### On the biaxial strain in the (001) plane required for a given density of KNbO3 (cubic perovskite)

This problem asks for the biaxial strain in the (001) plane that brings the density of KNbO3 (cubic perovskite) to 4.67 g/cm³, within 0.01 g/cm³. Each run is a PBEsol calculation in GPAW. A run may be performed at each of the settings 0, +1, +2 and +3 %, but at no other setting.

Starting at +2 %, the calculation gives 4.59 g/cm³. The current value is too low. It is known that stretching a crystal usually lowers its density, so the search continues with +1 %, which yields 4.67 g/cm³. This result is acceptable within the tolerance, which ends the search.